We search 13 films with (10-10) faces for one with a surface energy of 1.24 J/m² (to within 0.08 J/m²), calculating candidates one by one with PET-OMat-S in UPET 0.3.1.

Earlier calculations give the mean nearest-neighbour distance of each candidate, listed below.

| candidate | crystal structure | film | mean nearest-neighbour distance (Å) |
|---|---|---|---|
| ZrSiC2(10-10) | P6_3mc | 11.4 Å | 1.9479 |
| TaNb2N3(10-10) | P-62m | 13.4 Å | 2.1599 |
| Pd(10-10) | hcp | 9.4 Å | 2.7250 |
| Ba3Al3SiGe2(10-10) | R32 | 8.7 Å | 2.8319 |
| VMoAs2(10-10) | P-3m1 | 8.6 Å | 2.4644 |
| Si2C(10-10) | P-3m1 | 11.1 Å | 1.9032 |
| PdPtSi(10-10) | P-62m | 22.4 Å | 2.4369 |
| CuPt(10-10) | R-3m | 4.7 Å | 2.5474 |
| MgTe(10-10) | wurtzite | 15.8 Å | 2.7772 |
| CrFe2(10-10) | P-3m1 | 6.9 Å | 2.3796 |
| SiC(10-10) | NiAs type | 7.4 Å | 1.9864 |
| YSc2N3(10-10) | P-3m1 | 8.4 Å | 2.1129 |
| SrAs(10-10) | P-62m | 7.1 Å | 2.8087 |

Earlier results for films with (10-10) faces show that those with a larger mean nearest-neighbour distance mostly have a lower surface energy, which guides our choice among them. The first result, for MgTe(10-10), is 0.28 J/m². Since the value falls short, we try CrFe2(10-10), whose mean nearest-neighbour distance is smaller at 2.3796 Å. It gives 2.88 J/m². A straight line through the last two results puts the target at a mean nearest-neighbour distance of about 2.6304 Å. The closest remaining candidate is CuPt(10-10) (2.5474 Å), which gives 1.79 J/m². By a linear estimate the target lies at a mean nearest-neighbour distance of about 2.6321 Å. Pd(10-10) (2.7250 Å) is the nearest candidate left and gives 1.27 J/m². This crystal is the one we were looking for, and the search ends here after four runs.